At which strain along [0001] under uniaxial stress does the volume per atom of Y2Te2O (P-6m2) reach 27.557 Å³, within 0.040 Å³? We answer this with PBE calculations in ABINIT. The calculations cover only the settings -2, -1, 0, +1 and +2 %.

The search opens with a run at 0 %. It yields 27.959 Å³.

The value so far is too high. Since stretching a crystal usually gives it more volume, the next run moves to -2 %, which gives 27.562 Å³.

This lies within the tolerance, and the search ends after two runs.